# A search over the share of Ga replaced by Al for a target effective hole mass in Ga2BP3 (Pm)

The aim is an effective hole mass of 0.293 mₑ for Ga2BP3 (Pm), within 0.006 mₑ, by changing the share of Ga replaced by Al. Each setting was calculated with PW91, using GPAW. Before these calculations, the structures were relaxed with PBE, which is a different method from the one used for the values here. Since the calculations can only be done at 0, 25, 50, 75 and 100 %, the question really comes down to which of these settings gets closest.

The first run, at 25 %, gives 0.254 mₑ.

Too low so far. To see which way the value moves, a second run was made at 0 %, with the result 0.239 mₑ.

If the value changed linearly, the target would be reached near 90 %. So the next run is at 100 %, the nearest setting available, giving 0.338 mₑ.

From the last two runs, a linear estimate gives about 55 %. Taking the nearest available setting, 50 %, the result is 0.279 mₑ.

The results at 50 % and 100 % bracket the target. A run at 75 %, between them, gives 0.308 mₑ.

No setting hits the target. The results for 50 % and 75 %, which are neighbours in the range, bracket 0.293 mₑ, but neither is within the tolerance. The closer of the two is 50 %, at 0.279 mₑ. A straight line between them reaches 0.293 mₑ at about 62 %.